## Protocol: finding a chosen formation energy within a set of crystals of space group I-4m2 that contain nitrogen

Out of 15 crystals of space group I-4m2 that contain nitrogen we seek one whose formation energy is -0.827 eV/atom to within 0.050 eV/atom, computing the formation energy for one candidate at a time with LDA in VASP 6.6.1.

The table below summarises the volume per atom for each candidate, taken from earlier calculations.

```
candidate  volume per atom (Å³)
YSc2AlN4                   11.2
HfSeSN2                    15.1
ZrSeSN2                    15.4
Al2InAsN2                  15.3
AlIn6N7                    14.3
TiNbCN                     10.1
GaB2PN2                     9.4
Ti4CN                      12.4
Al2GaAsN2                  13.8
YScAl2N4                   10.6
Ga2InN3                    12.3
Cu2IN                      18.7
Al2BAsN2                   11.7
TiTaPN                     12.7
AlB2PN2                     9.1
```

Earlier results for crystals of space group I-4m2 that contain nitrogen show that those with a larger volume per atom mostly have a higher formation energy. This guides the choice of the next candidate.

GaB2PN2 is calculated first, and its formation energy is -0.526 eV/atom. Since the value is too high, the next crystal should have a smaller volume per atom. The choice is AlB2PN2, at 9.1 Å³, and it yields -0.825 eV/atom. The result matches the target of -0.827 eV/atom within the tolerance, and this crystal is the one sought. The search ends after two runs.